Among 13 crystals that contain tungsten I want to find one with a refractive index of 3.73, within 0.07. The refractive index is computed with PBE in VASP for one candidate after another.

From earlier calculations I already know the band gap of each candidate:

| candidate | structure | band gap (eV) |
|---|---|---|
| WN2 | P6_3/mmc | 1.2 |
| Li2WGeO6 | R-3 | 2.6 |
| Ca2WSeO8 | I-4 | 3.8 |
| Sr2MgWO6 | I4/m | 3.0 |
| RbSrLaWO6 | F-43m | 2.5 |
| WN2 | P-6m2 | 1.1 |
| Ba2CaWO6 | I4/m | 2.9 |
| WTeO6 | R-3 | 1.6 |
| LiNbWO6 | R3 | 2.8 |
| MgZn2WO6 | I4/m | 1.6 |
| La2WO6 | R-3 | 3.0 |
| WSO6 | R-3 | 1.9 |
| Ba2MgWO6 | Fm-3m | 2.8 |

For crystals that contain tungsten, I know from earlier results that the refractive index mostly falls as the band gap rises. Where I need a lower refractive index, I pick a candidate whose band gap is larger.

Starting with Li2WGeO6, I get 2.32.

That is too low, so I turn to a crystal with a smaller band gap: WN2 (P-6m2), at 1.1 eV. It gives 3.72.

This is near enough to 3.73, and I take this crystal as the one sought.